Searching crystals of space group P3m1 for a crystal with the wanted transverse speed of sound

Which of 14 crystals of space group P3m1 has a transverse speed of sound of 1.359 km/s, to within 0.100 km/s? I answer it with PET-OMat-S+D3(BJ) in UPET, one candidate after another.

The table below lists the mean nearest-neighbour distance of each candidate from earlier calculations.

| candidate | mean nearest-neighbour distance (Å) |
|---|---|
| GaIn5As5P | 2.58 |
| Al2GaSbAs2 | 2.49 |
| Al3As2P | 2.41 |
| YScGaN3 | 2.24 |
| Ga4In2Sb3As3 | 2.55 |
| Zn6Te2Se3S | 2.45 |
| Zn3CdTe2SeS | 2.51 |
| Hg2TeS | 2.63 |
| YScAlN3 | 2.21 |
| InAlN2 | 1.95 |
| ZnHg2SeS2 | 2.48 |
| Al3In3As5P | 2.49 |
| Hg2SeS | 2.60 |
| Ga2InP3 | 2.38 |

Earlier results for crystals of space group P3m1 show that those with a larger mean nearest-neighbour distance mostly have a lower transverse speed of sound, and I use that to guide the choice.

For Zn3CdTe2SeS, the first candidate, the transverse speed of sound comes out at 1.762 km/s.

Since the result lies above the target, I pick Hg2SeS, whose mean nearest-neighbour distance is larger at 2.60 Å. It gives 1.385 km/s.

This meets the target 1.359 km/s within the tolerance, and the search ends with this crystal.